# Searching among sheets that contain iodine for a target ionisation energy

Among 13 sheets that contain iodine, we look for an ionisation energy of 5.39 eV, allowing a tolerance of 0.05 eV. The ionisation energy is computed with LDA in GPAW, one candidate at a time. Prior to these calculations, the structures were relaxed with PBE+D3(BJ).

The band gap of each candidate is known from earlier calculations and is listed in the following table.

| candidate | form | band gap (eV) |
|---|---|---|
| BiSbI6 | 2 layers | 2.0 |
| PbI2 | 2 layers | 2.3 |
| Sb2SeSI2 | 2 layers | 1.3 |
| NbI2O | 2 layers | 0.6 |
| YIO | single layer | 3.4 |
| MgHgI4 | 2 layers | 1.7 |
| MnPbI2Cl2 | 2 layers | 1.5 |
| NbIBrO | 2 layers | 0.7 |
| LiInI2Br2 | single layer | 1.6 |
| TeI | 2 layers | 0.5 |
| YBiI6 | single layer | 3.0 |
| MgZnI4 | single layer | 1.9 |
| BiSbSe2I2 | single layer | 1.4 |

Earlier results for sheets that contain iodine show a tendency for the ionisation energy to be higher when the band gap is larger. This is used to guide the selection. For Sb2SeSI2, the first candidate, the ionisation energy comes out as 5.97 eV. Because this is too high, the search moves to TeI, a crystal with a smaller band gap of 0.5 eV. Its result is 5.28 eV. The last two results define a straight line that reaches the target at a band gap of about 0.6 eV. The nearest candidate still available is NbI2O, with 0.6 eV, and its result is 5.27 eV. The result for NbI2O moved away from the target, against the rule of thumb, so the band gap is not all that counts. The search continues. Since the result is too low, the next candidate should have a larger band gap. We choose NbIBrO, with 0.7 eV, and obtain 5.42 eV. This value agrees with the target of 5.39 eV within the tolerance, so this crystal is the one looked for.